### Finding a wanted band gap among crystals that contain gallium

Target: a band gap of 1.21 eV, within 0.10 eV, among 17 crystals that contain gallium. Candidates are computed in turn with HSE06 in VASP. Structures come from an earlier relaxation with PBE+D3(BJ). Already known for all candidates is the mean atomic mass:

```json
[
  {"candidate": "GaCuBr4", "structure": "P2/m", "mean atomic mass (u)": 75},
  {"candidate": "Ga4Te2SeS", "structure": "P3m1", "mean atomic mass (u)": 81},
  {"candidate": "GaInSe2", "structure": "P3m1", "mean atomic mass (u)": 86},
  {"candidate": "GaInS2", "structure": "P-3m1", "mean atomic mass (u)": 62},
  {"candidate": "GaSe", "structure": "R3m", "mean atomic mass (u)": 74},
  {"candidate": "GaSe", "structure": "NiAs type", "mean atomic mass (u)": 74},
  {"candidate": "GaCuCl4", "structure": "Cmmm", "mean atomic mass (u)": 46},
  {"candidate": "ScGaCl6", "structure": "R3", "mean atomic mass (u)": 41},
  {"candidate": "AlGaBN3", "structure": "P6_3mc", "mean atomic mass (u)": 25},
  {"candidate": "Ga3InSe4", "structure": "P3m1", "mean atomic mass (u)": 80},
  {"candidate": "GaIn3Te2Se2", "structure": "P3m1", "mean atomic mass (u)": 103},
  {"candidate": "GaSe", "structure": "P6_3mc", "mean atomic mass (u)": 74},
  {"candidate": "GaInSe2", "structure": "Cm", "mean atomic mass (u)": 86},
  {"candidate": "Ga3InTe4", "structure": "P3m1", "mean atomic mass (u)": 104},
  {"candidate": "Ga6In6TeSe5S6", "structure": "P31m", "mean atomic mass (u)": 76},
  {"candidate": "Ga3InS4", "structure": "P3m1", "mean atomic mass (u)": 57},
  {"candidate": "Ga4Te3Se3", "structure": "P2/m", "mean atomic mass (u)": 90}
]
```

The choice is guided by earlier results for crystals that contain gallium: a higher mean atomic mass has mostly come with a smaller band gap.

The first candidate, Ga3InTe4, gives 0.81 eV.

Since the result falls short of the target, the next candidate is chosen with a lower mean atomic mass. This is Ga4Te3Se3, with a mean atomic mass of 90 u, and its calculation yields 0.00 eV.

Moving away from the target, Ga4Te3Se3 shows that mean atomic mass is not the only factor. The search goes on. Since the result falls short of the target, the next candidate is chosen with a lower mean atomic mass. This is GaInS2, with a mean atomic mass of 62 u, and its calculation yields 1.93 eV.

The result is too high. Next comes GaCuBr4, whose mean atomic mass is higher (75 u). It gives 1.56 eV.

To come down, the next choice is Ga4Te2SeS, whose mean atomic mass of 81 u is higher. It gives 1.21 eV.

That matches the target of 1.21 eV, so this is the crystal sought, found after five runs.